# Pressure as a control on the mean nearest-neighbour distance of GaAg2 (P-62m)

This search targets a mean nearest-neighbour distance of 2.6911 Å, within 0.0020 Å, for GaAg2 (P-62m). The variable is the pressure, and PBEsol calculations in GPAW supply each value. Runs are available at 0, 1.5, 3 and 6 GPa and at no other settings.

The search starts at 0 GPa, where the result is 2.7022 Å. The current result is too high, and pressure usually brings the atoms closer together. The next run therefore uses 3 GPa and yields 2.6824 Å. From the last two runs, a linear estimate gives about 1.7 GPa. The nearest setting we can use is 1.5 GPa, which yields 2.6919 Å. With this result inside the tolerance, the search concludes.

The table below lists every run described above, in the order in which it was made.

| pressure (GPa) | mean nearest-neighbour distance (Å) |
|---|---|
| 0 | 2.7022 |
| 3 | 2.6824 |
| 1.5 | 2.6919 |